Among 16 crystals of space group P2, we looked for one with a formation energy of −1.48 eV/atom, within 0.09 eV/atom. The formation energy was calculated with PBEsol in Quantum ESPRESSO 7.5, candidate by candidate.

The mean atomic mass did not need calculating. It was known for all candidates, as follows.

| candidate | mean atomic mass (u) |
|---|---|
| HfV2MoO8 | 42.0 |
| ZrTiTaSi6 | 54.3 |
| TiSn3O8 | 44.3 |
| ZrHfGe2O8 | 45.2 |
| GeSn | 95.7 |
| TiNbWSi6 | 54.8 |
| MgZnW2O8 | 48.8 |
| Ti3GeO8 | 28.7 |
| SiSnPb2O8 | 57.4 |
| HfSiGeO6 | 41.7 |
| AuW2SbO8 | 67.9 |
| Ge3SnO8 | 38.7 |
| Si3GeO8 | 23.7 |
| HfNbV2O8 | 41.8 |
| ZrTiNb4Si12 | 47.1 |
| ZrTiTa4Si12 | 66.7 |

The choice followed earlier results for crystals of space group P2. In these, the formation energy was mostly higher where the mean atomic mass was higher.

1. The first candidate was ZrTiTa4Si12. Its formation energy came out as −0.62 eV/atom.
2. The result was above the target. We chose MgZnW2O8, whose mean atomic mass was lower at 48.8 u. It gave −2.24 eV/atom.
3. We drew a straight line through the last two results. It reached the target at a mean atomic mass of about 57.2 u. The closest remaining candidate was SiSnPb2O8 (57.4 u). It gave −1.52 eV/atom.

This crystal met the target of −1.48 eV/atom. The search ended.